# Screening crystals that contain niobium for a chosen density of states near the Fermi level

Here 10 crystals that contain niobium are screened for a density of states near the Fermi level of 1.54 states/eV per atom, with a tolerance of 0.02 states/eV per atom, by calculating one candidate after the other with PBEsol in VASP. For all candidates the mean atomic mass is known in advance, as shown in the following table.

```
candidate           mean atomic mass (u)
Ti4NbN5 (Immm)                        35
Ta2NbAl6 (C222)                       69
Nb3VC2N2 (P3m1)                       48
NbRuPb2O6 (I4/m)                      70
Nb5V2 (C2/m)                          81
Ta2Nb3P5 (C2/m)                       80
Nb4CN3 (Pm-3m)                        53
NbNi2PtSi4 (Pm)                       65
SrCaZrNbO6 (F-43m)                    41
NbV3Si3Ge (Pm)                        50
```

Earlier results for crystals that contain niobium show that those with a higher mean atomic mass mostly have a higher density of states near the Fermi level, which helps guide the choice of the next candidate.

Starting with Nb3VC2N2, the calculation gives 0.58 states/eV per atom. As the result lies below the target, the search continues with Nb5V2, where the mean atomic mass is higher at 81 u, and obtains 1.53 states/eV per atom. That matches the target of 1.54 states/eV per atom, and the search ends after two runs.